Calculations at the PBEsol level in Quantum ESPRESSO 7.5 were used to locate the pressure at which Li2TiWO6 (R3) attains a density of 5.623 g/cm³, to within 0.020 g/cm³. Runs can be carried out only at 0, 3, 6 and 9 GPa, with no intermediate settings.

A first calculation at 0 GPa gives a value of 5.440 g/cm³. With the current value too low, the choice of the next setting follows from the fact that pressure raises the density. Accordingly, 3 GPa is calculated next and yields 5.614 g/cm³. Since this is within the tolerance, the search is complete after two runs.